The aim is to identify, among 13 films that contain oxygen, a crystal with an ionisation energy within 0.20 eV of 6.14 eV. The ionisation energy is obtained with r2SCAN in VASP for a single candidate at a time. Earlier calculations provide the band gap for every candidate. These values are given in the following table.

| candidate | crystal structure | film | band gap (eV) |
|---|---|---|---|
| TaAlO4(110) | I4_1md | 4.6 Å | 4.436 |
| ScIn2Cu3O6(010) | C2/m | 14.8 Å | 0.847 |
| NaMoO3F(010) | P2_1/m | 7.4 Å | 3.565 |
| CaSO4(001) | Cmcm | 14.0 Å | 6.381 |
| Na2TeO3(100) | Pma2 | 5.3 Å | 3.127 |
| Ba2CaMoO6(110) | Fm-3m | 5.9 Å | 2.881 |
| Bi2TeO2(101) | I4/mmm | 3.8 Å | 1.095 |
| YNbO4(010) | C2/c | 5.5 Å | 4.555 |
| LiInO2(110) | I4_1/amd | 9.2 Å | 2.086 |
| NaSbO3(11-20) | R-3 | 10.7 Å | 2.696 |
| Si2N2O(010) | Cmc2_1 | 11.1 Å | 3.693 |
| ScTaO4(010) | P-1 | 10.2 Å | 2.945 |
| TiZnO3(0001) | R-3 | 4.6 Å | 3.293 |

Earlier results for films that contain oxygen show that those with a larger band gap mostly have a higher ionisation energy. This guides the choice of candidates. For Na2TeO3(100), the first candidate, the calculation yields 4.07 eV. This is too low, so a crystal with a larger band gap is taken next: YNbO4(010), whose band gap is 4.555 eV. It gives 7.41 eV. The last two results, joined by a straight line, suggest a band gap of about 4.012 eV. Among the candidates not yet calculated, Si2N2O(010) (3.693 eV) is closest. It gives 6.79 eV. A smaller band gap is called for, as the last value was too high. For TiZnO3(0001), with a band gap of 3.293 eV, the calculation gives 6.18 eV. This crystal therefore meets the requirement, and the search ends.